I want the share of N replaced by O at which InAlN2 (Cm) has a lattice parameter b of 3.307 Å, to within 0.001 Å. To find it, I run SevenNet-0 calculations in SevenNet. I can only carry out calculations at 0, 6.25, 12.5 and 25 % and at no other setting.

My first calculation is at 12.5 %, and the result is 3.311 Å. The value is above the target. To learn which direction lowers it, I run a second point at 6.25 % and get 3.320 Å. The last step went the wrong way, so I try 25 % on the other side. It gives 3.307 Å. That is close enough to the target of 3.307 Å, and I stop.